So we have 15 crystals that contain oxygen to pick from. Target density: 5.16 g/cm³, tolerance 0.30 g/cm³. Calculations are PBE in VASP, one crystal at a time. For each candidate we already know the mean atomic mass. Here it is:

| candidate | structure | mean atomic mass (u) |
|---|---|---|
| Ca2Al2O | P6/mmm | 30.02 |
| MgCdO | P-6m2 | 50.90 |
| Mg2Ti3O3 | P-62m | 30.03 |
| PbO | Pnma | 111.60 |
| InCuO | P6_3/mmc | 64.79 |
| Zr2PbO | P-3m1 | 101.41 |
| CdSnO2 | P-3m1 | 65.78 |
| Cd3O | P6_3/mcm | 88.31 |
| Sn3Te2O | P6mm | 104.55 |
| BaZrO3 | P4mm | 55.31 |
| In3BiO3 | R3m | 85.92 |
| LuHfO2 | P4/mmm | 96.36 |
| Ni3O | Cu3Au type | 48.02 |
| TaOF | P4/mmm | 71.98 |
| PrScO | R-3m | 67.29 |

We look at earlier results for crystals that contain oxygen. Those with a higher mean atomic mass mostly show a higher density. So we choose with that in mind. We start with LuHfO2. Its density comes out at 12.69 g/cm³. The value is too high, so we move to a lower mean atomic mass. We take Ca2Al2O (30.02 u) and get 2.00 g/cm³. Put a straight line through the last two results. It puts the target at a mean atomic mass of about 49.63 u. Of those left, MgCdO comes closest, at 50.90 u. It gives 4.95 g/cm³. That is close enough to 5.16 g/cm³. We are done after three runs.